Which of 15 crystals that contain gallium has a shear modulus of 51 GPa within 2 GPa? Shear modulus is calculated one candidate at a time with PBE in the unnamed plane-wave code. From previous calculations, the candidates have the following mean nearest-neighbour distances:

| candidate | mean nearest-neighbour distance (Å) |
|---|---|
| AlGa4P5 (I-4m2) | 2.383 |
| Sc3Zn2GaO8 (R-3m) | 2.043 |
| GaAs (zinc blende) | 2.488 |
| AlGaIn2Sb4 (Cm) | 2.737 |
| Ga6P5N (P31m) | 2.212 |
| AlGa2InSbAs3 (Cm) | 2.526 |
| Ga6Sb2AsP3 (C2) | 2.464 |
| AlGa2InAs4 (Cm) | 2.499 |
| Y2ScGaN4 (I4/mmm) | 2.320 |
| Ga2O3 (C2/m) | 1.888 |
| Li4GaBSb2 (R-3m) | 2.707 |
| Al2Ga2SbAs2P (P2) | 2.471 |
| AlGa2In2P5 (I-4m2) | 2.447 |
| YAlGa2N4 (Pm) | 1.961 |
| Ga3In2P5 (C2) | 2.425 |

Among crystals that contain gallium, those with a larger mean nearest-neighbour distance have mostly had a lower shear modulus in earlier results, which guides the search.

1. Candidate 1 is Sc3Zn2GaO8, with a shear modulus of 71 GPa.
2. The value is above the target, so the next candidate has a larger mean nearest-neighbour distance. This is Ga6P5N (2.212 Å), which gives 55 GPa.
3. A straight line through the last two results puts the target at a mean nearest-neighbour distance of about 2.254 Å. Nearest among those left is Y2ScGaN4 (2.320 Å), giving 107 GPa.
4. For Y2ScGaN4 the value went the wrong way, so mean nearest-neighbour distance is not the only factor. Continuing. With the result above the target, Li4GaBSb2 is selected next for its larger mean nearest-neighbour distance of 2.707 Å. This yields 23 GPa.
5. The last two results, joined linearly, point to a mean nearest-neighbour distance of about 2.578 Å. Of those left, AlGa2InSbAs3 is closest (2.526 Å). Result 32 GPa.
6. Below the target, so a smaller mean nearest-neighbour distance is tried next. AlGa4P5, at 2.383 Å, gives 50 GPa.

Match found after six runs: this crystal meets 51 GPa within tolerance.